Which of 9 crystals of space group I4/mmm that contain nitrogen has a band gap of 0.566 eV, within 0.030 eV? The band gap is calculated with PBE in GPAW 26.7.0, one candidate at a time. Below is the volume per atom for each candidate, as found in earlier calculations.

```
candidate  volume per atom (Å³)
Ti2NbN3                    10.0
Y2InN3                     14.2
Mg2ZnN2                    12.2
Hf2TiN3                    11.2
Ti3NbN4                     9.9
HfTi2N3                    10.5
Y2ScAlN4                   12.7
Y2GaN3                     13.4
HfCr2N3                    10.2
```

Earlier results for crystals of space group I4/mmm that contain nitrogen suggest that a larger volume per atom usually comes with a larger band gap. The search uses this.

The first candidate is Hf2TiN3, with a band gap of 0.000 eV. That is too low, so the next candidate has a larger volume per atom: Y2GaN3, at 13.4 Å³. It gives 0.775 eV. By a straight line through the two latest results, the target lies near a volume per atom of 12.8 Å³. Y2ScAlN4, at 12.7 Å³, is nearest and gives 0.484 eV. After three runs, no match has been found. The results and the guiding rule place the volume per atom of the wanted crystal between 12.7 Å³ and 13.4 Å³, but no untried candidate lies in that interval. The nearest value came from Y2ScAlN4: 0.484 eV.